At which strain along [100] under uniaxial stress does GeSnO4 (Cmmm) have a minimum optical phonon frequency of 183.0 cm⁻¹, within 0.7 cm⁻¹? This is determined with rigid-ion Morse calculations in LAMMPS. Calculations can be set up at 0, +1.5, +3 and +4.5 % and at no other settings.

The first run, at 0 %, gives 166.5 cm⁻¹.

The opening run at the end of the available range fell short of the target. With one side excluded, +3 % is tried next. It gives 181.2 cm⁻¹.

The trend is correct but the target is not reached. At +4.5 %: 184.7 cm⁻¹.

Look at +3 % and +4.5 %. No other setting lies between them. The target of 183.0 cm⁻¹ falls between their results. But both results miss the tolerance. So the search ends with +4.5 % as the closest, at 184.7 cm⁻¹. Drawing a straight line between the two results gives about +3.8 %.